This section searches 12 films with (11-20) faces for a crystal with an ionisation energy of 6.1 eV, to within 0.2 eV. Each candidate in turn is calculated in GPAW with HSE06@PBE. The structures used here are those obtained from a preceding relaxation with LDA. For every candidate the band gap is already known from earlier calculations. The table below collects these values.

```json
[
  {"candidate": "MgHgS2(11-20)", "crystal structure": "R3m", "film": "8.1 Å", "band gap (eV)": 2.715},
  {"candidate": "Zr2SN2(11-20)", "crystal structure": "P6_3/mmc", "film": "7.1 Å", "band gap (eV)": 2.688},
  {"candidate": "Li2NbBiO6(11-20)", "crystal structure": "R-3", "film": "7.7 Å", "band gap (eV)": 2.654},
  {"candidate": "LiZnSb(11-20)", "crystal structure": "P6_3mc", "film": "8.7 Å", "band gap (eV)": 1.116},
  {"candidate": "GaAlN2(11-20)", "crystal structure": "P3m1", "film": "7.8 Å", "band gap (eV)": 3.489},
  {"candidate": "K2ICl(11-20)", "crystal structure": "R-3m", "film": "11.4 Å", "band gap (eV)": 4.695},
  {"candidate": "Na2BrCl(11-20)", "crystal structure": "R-3m", "film": "4.0 Å", "band gap (eV)": 5.331},
  {"candidate": "CaZrO3(11-20)", "crystal structure": "P3m1", "film": "3.5 Å", "band gap (eV)": 5.195},
  {"candidate": "MgGeO3(11-20)", "crystal structure": "R-3", "film": "4.9 Å", "band gap (eV)": 4.476},
  {"candidate": "Mg2SeS(11-20)", "crystal structure": "R3m", "film": "6.1 Å", "band gap (eV)": 3.799},
  {"candidate": "Sr2CaF6(11-20)", "crystal structure": "P-3m1", "film": "7.9 Å", "band gap (eV)": 7.611},
  {"candidate": "RbLiO(11-20)", "crystal structure": "P6_3/mmc", "film": "5.1 Å", "band gap (eV)": 2.551}
]
```

For films with (11-20) faces, earlier results link a larger band gap to a higher ionisation energy in most cases. The choice of the next candidate follows this rule.

The first candidate is RbLiO(11-20), whose ionisation energy comes out at 3.9 eV. Since the value falls short of the target, the search moves to CaZrO3(11-20), whose band gap of 5.195 eV is larger. Its result is 6.7 eV. Drawing a straight line through the last two points, one expects the target at a band gap of roughly 4.628 eV. The nearest remaining crystal is K2ICl(11-20), with 4.695 eV, which yields 6.0 eV. The crystal sought is therefore this one, found within the tolerance of the target after three runs.